Our goal is a crystal with a Fermi velocity of 3.04 ×10⁵ m/s, within 0.30 ×10⁵ m/s, chosen from 13 crystals that contain gallium. The calculations use WC in FLEUR, and we run them for one candidate at a time. Before these calculations, the crystal structures had been relaxed with PBE.

Before we start, it helps to look at the known mean atomic mass of each candidate, listed below.

| candidate | mean atomic mass (u) |
|---|---|
| GaAs (NiAs type) | 72.3 |
| GaBi (R-3m) | 139.4 |
| GaNi2Ru (Heusler) | 72.0 |
| Ga2Ag (P4/mmm) | 82.4 |
| GaFe2Co (Heusler) | 60.1 |
| Ga2SbAs (P-4m2) | 84.0 |
| MnGa (P4/mmm) | 62.3 |
| TiGa (P4/mmm) | 58.8 |
| AlGaCo2 (P4/mmm) | 53.6 |
| Ga2Pt (antifluorite) | 111.5 |
| GaTlBi2 (P4/mmm) | 173.0 |
| Ti2AlGa (Pmmm) | 48.1 |
| GaCdGeH (P3m1) | 63.9 |

Earlier results for crystals that contain gallium show that those with a higher mean atomic mass mostly have a higher Fermi velocity as well. We can use this to guide our choice among the candidates.

The first candidate is GaCdGeH. Its Fermi velocity comes out as 9.30 ×10⁵ m/s.

To bring the value down, a crystal with a lower mean atomic mass is needed. Ti2AlGa, with a mean atomic mass of 48.1 u, gives 3.25 ×10⁵ m/s.

This falls within the tolerance, so the search is complete after two runs, and this crystal is our answer.